The question considered is which share of Ca replaced by Mg brings the mean nearest-neighbour distance of CaO (rock salt) to 2.267 Å, with a tolerance of 0.010 Å. It is answered by PBE calculations in Quantum ESPRESSO. Results exist for the settings 0, 25, 50, 75 and 100 % only. Intermediate settings were not computed.

At 100 %, the initial calculation yields 2.125 Å. A value that is too low at the outermost setting leaves only one direction open. This was the outcome of the first run, and the search continued with 75 %, which gave 2.220 Å.

The last step moved in the right direction but not far enough. The next run, at 50 %, gives 2.293 Å. No setting meets the tolerance. The target of 2.267 Å lies between the results for the neighbouring settings 50 % and 75 %, but neither is close enough. The closer of the two is 50 %, with 2.293 Å. A straight line between the two results reaches the target at about 59 %.